This entry searches for the pressure at which the band gap of Si3SnO8 (C2) is 3.53 eV, allowing 0.01 eV. PBEsol calculations in GPAW supply the values. For reference, the settings that can be run are 0, 3, 6 and 9 GPa. Values in between cannot be computed directly.

First run: at 3 GPa, the value is 3.38 eV. That is lower than wanted. A second run at 6 GPa, to find the direction, gives 3.29 eV.

A linear estimate from the last two points puts the target near -2.0 GPa. I run at 0 GPa, the closest setting, and get 3.53 eV. The result is within the tolerance, so no further runs are needed. The search took three runs in total.

Below is the full list of these runs, in the order in which they were run.

<table>
<tr><th>pressure (GPa)</th><th>band gap (eV)</th></tr>
<tr><td>3</td><td>3.38</td></tr>
<tr><td>6</td><td>3.29</td></tr>
<tr><td>0</td><td>3.53</td></tr>
</table>